Among 11 crystals of space group P4_32_12, one was sought with a mean nearest-neighbour distance of 2.00 Å, within 0.07 Å. The PET-OMAD-S calculations, run in UPET 0.3.1, took one candidate at a time.

The mean atomic mass was already known for every candidate, as the table below lists.

```json
[
  {"candidate": "TeO2", "mean atomic mass (u)": 53.20},
  {"candidate": "Ba3Pb2", "mean atomic mass (u)": 165.28},
  {"candidate": "Ge", "mean atomic mass (u)": 72.63},
  {"candidate": "CO2", "mean atomic mass (u)": 14.67},
  {"candidate": "Ba3Sn2", "mean atomic mass (u)": 129.88},
  {"candidate": "SO2", "mean atomic mass (u)": 21.35},
  {"candidate": "Cu2S", "mean atomic mass (u)": 53.05},
  {"candidate": "Ba3Ge2", "mean atomic mass (u)": 111.45},
  {"candidate": "SeO2", "mean atomic mass (u)": 36.99},
  {"candidate": "Ba3Si2", "mean atomic mass (u)": 93.63},
  {"candidate": "SiO2", "mean atomic mass (u)": 20.03}
]
```

Earlier results for crystals of space group P4_32_12 showed that those with a higher mean atomic mass mostly had a larger mean nearest-neighbour distance, and this guided the choice. The search began with SeO2, which gave 1.69 Å. The value was too low, pointing to a higher mean atomic mass. The next candidate, TeO2 with 53.20 u, gave 1.99 Å. This was the crystal in question, since its value lay within the tolerance of the target.